Target minimum direct gap in crystals that contain phosphorus: a candidate search

For 15 crystals that contain phosphorus, the aim is to find one with a minimum direct gap of 3.8 eV (tolerance 0.1 eV). The minimum direct gap was obtained one candidate at a time, using PBEsol in the unnamed code.

Values of formation energy known from earlier calculations are listed below for each candidate:

```
candidate           formation energy (eV/atom)
Al3As2P (Imm2)                         −0.4814
Li3PS4 (I-42m)                         −0.9538
Ga5AsP3N (Imm2)                        −0.2879
LiPTeO6 (Imma)                         −1.5353
Ag3PS4 (I-42m)                         −0.1911
Zn3Si2GeP6 (C2)                        −0.2471
Sc4InBP6 (P3m1)                        −0.5248
RbPF6 (R-3)                            −2.8570
Al3B2AsP4 (R3m)                        −0.1728
Ag3PS4 (Pmn2_1)                        −0.2045
RuPSe (P2_1/c)                         −0.5390
Al3Ga2InAs2P4 (P1)                     −0.4147
AlIn2SbP2 (Imm2)                       −0.1857
SbPO4 (P2_1/m)                         −1.9105
Al4As3P (Amm2)                         −0.4672
```

The choice was guided by a trend seen in earlier results for crystals that contain phosphorus: a higher formation energy mostly comes with a smaller minimum direct gap.

A first calculation for Ag3PS4 (Pmn2_1) yields 1.0 eV.

To bring the result up, LiPTeO6 was tried, having a lower formation energy of −1.5353 eV/atom. It gives 2.0 eV.

The value is too low. A candidate with a lower formation energy, SbPO4 at −1.9105 eV/atom, was calculated next and yields 3.8 eV.

With the target of 3.8 eV matched within tolerance, the search ends at this crystal after three runs.